## Finding the pressure at which TiNi2RuSi8 (P2/m) reaches a target lattice parameter b

The question is at which pressure the lattice parameter b of TiNi2RuSi8 (P2/m) reaches 3.7292 Å, within 0.0020 Å. This can be answered with calculations using r2SCAN in VASP. Runs can be set up at 0, 2, 4 and 6 GPa, but not at any setting other than these.

A first run at 0 GPa comes out at 3.7659 Å. The value so far is too high. Since pressure usually shortens the lattice parameters, the next setting to try is 2 GPa, which gives 3.7516 Å. A linear estimate based on the last two runs suggests 5.1 GPa. The closest setting is 6 GPa, and the calculation there gives 3.7279 Å. That falls within the tolerance around the target, which ends the search.